### Ni2CuSn (F-43m): the pressure that gives a wanted volume per atom

We searched for the pressure that brings the volume per atom of Ni2CuSn (F-43m) to 13.02 Å³ within 0.03 Å³, using PBE in GPAW. The calculations are limited to 0, 2, 4, 6 and 8 GPa.

First result: 13.50 Å³, at 0 GPa. The value so far is too high. Since pressure lowers the volume per atom, the next setting is 4 GPa, which gives 13.16 Å³. A straight line through the last two runs reaches the target near 5.6 GPa. The nearest available setting, 6 GPa, gives 13.00 Å³. This lies close enough to the target of 13.02 Å³, and the search is complete after three runs.